A search over pressure for the wanted elastic constant C11 of TiO2 (I4_1/amd)

Which pressure brings the elastic constant C11 of TiO2 (I4_1/amd) to 422.3 GPa? We accept anything within 3.0 GPa. To find out, we run PET-OMAD-S in UPET 0.3.1. There are runs at 0, 2.5, 5 and 7.5 GPa. Those are the only settings we can use.

The first run is at 0 GPa. It gives 359.6 GPa. At the extreme setting used first, the computed value is too low. The remaining settings lie on a single side, and 5 GPa is taken next. It gives 399.3 GPa. Draw a straight line through the last two runs. It hits the target at about 7.9 GPa. The nearest setting we can use is 7.5 GPa, and it gives 420.9 GPa. That is close enough to the target. The search took three runs.